# Tuning the band gap of SiGe3O8 (Immm) by biaxial strain in the (001) plane

The aim is to find the biaxial strain in the (001) plane at which SiGe3O8 (Immm) has a band gap of 5.101 eV, to within 0.090 eV. Calculations were carried out with HSE06@PBE in GPAW. Before these calculations, all structures were relaxed with PBEsol. The available settings are limited to -3, -1.5, 0, +1.5 and +3 %.

Starting at 0 %, the calculation returns 4.180 eV. As the value falls short of the target and the direction is not yet known, the next run is placed at −3 %. It gives 5.045 eV. This value meets the target within the tolerance, and the search is therefore complete.